At which biaxial strain in the (10-10) plane does Si3Ge3N8 (R3) reach a band gap of 3.143 eV, within 0.030 eV? This is determined by calculations with PBEsol in VASP. No runs are provided outside the set -1, 0, +1 and +2 %.

At 0 %, the first calculation yields 3.050 eV. The result is too low. A second point at +2 % is needed to establish the direction. It gives 2.606 eV. The previous change increased the deviation. A run at -1 %, in the opposite direction, gives 3.143 eV. That lies within the tolerance, so no further runs are made.